## Search for a given density among crystals of space group R-3

Which of 11 crystals of space group R-3 has a density of 7.9 g/cm³, within a tolerance of 0.1 g/cm³? To answer this, the density is computed for each candidate in turn with PW91 in VASP. Each candidate's mean atomic mass has been determined previously and is shown below.

| candidate | mean atomic mass (u) |
|---|---|
| CdPtF6 | 52.7 |
| ZnPtF6 | 46.8 |
| Sr2LaRuO6 | 51.1 |
| SrSnB2O6 | 32.4 |
| MgSnB2O6 | 26.1 |
| MnWF6 | 44.1 |
| SnPbB2O6 | 44.4 |
| NiCu5Sn6 | 90.7 |
| Ge | 72.6 |
| BaSnB2O6 | 37.4 |
| CaSnB2O6 | 27.6 |

Prior results for crystals of space group R-3 suggest that the density is mostly higher where the mean atomic mass is higher, and the search makes use of this relation. The first calculation concerns CdPtF6 and yields a density of 5.9 g/cm³. Because this value is below the target, the next calculation concerns NiCu5Sn6, whose mean atomic mass is higher, at 90.7 u. It returns 7.9 g/cm³. The result matches the target of 7.9 g/cm³, so this crystal is the one sought, found after two runs.